The lattice parameter a of ZrMoS4 (P2/m) is to be brought to 5.59 Å, within 0.02 Å. The required pressure is found by runs with optB88-vdW, done in CP2K. The runs are limited to 0, 2, 4 and 8 GPa.

A first run at 2 GPa gives 5.68 Å.

The present value is too high. The side to search is set by a known relation: pressure usually shortens the lattice parameters. Accordingly 4 GPa is used. It yields 5.59 Å.

With this, the tolerance is met after two runs. No further runs are made.